### Screening crystals of four elements for a target formation energy

The candidates are 9 crystals of four elements. The goal is a formation energy of -2.83 eV/atom, within 0.10 eV/atom. Each candidate is calculated separately with vdW-DF-C09 in SIESTA.

The following table lists the volume per atom of each candidate. These values come from earlier calculations.

| candidate | structure | volume per atom (Å³) |
|---|---|---|
| LaLuAl2O6 | R3 | 10.5 |
| InBiTeSe2 | R3m | 28.9 |
| SiGePb2O8 | C2/m | 11.5 |
| Ga4Te2SeS | P3m1 | 26.8 |
| NiPtIr2Si4 | Pm | 14.0 |
| Mg2Zn2CdO5 | Imm2 | 12.8 |
| Al7InAs3P5 | Cm | 22.4 |
| ZrHf2Se2S4 | C2/m | 22.6 |
| Ba2LaSbO6 | R-3 | 16.2 |

The choice of candidates is guided by earlier results for crystals of four elements. In these, the formation energy is mostly higher when the volume per atom is larger.

The first calculation is for LaLuAl2O6. The formation energy is -3.58 eV/atom. The value falls short of the target. A crystal with a larger volume per atom is chosen next: NiPtIr2Si4, at 14.0 Å³. It gives -0.64 eV/atom. A linear estimate from the last two results points to a volume per atom of about 11.4 Å³. The closest remaining candidate is SiGePb2O8, with 11.5 Å³. Its result is -1.54 eV/atom. No crystal meeting the target of -2.83 eV/atom was found. The search rule and the computed results narrow the volume per atom to the range from 10.5 Å³ to 11.5 Å³. None of the candidates not yet computed lies within that range. The closest computed value was -3.58 eV/atom, for LaLuAl2O6.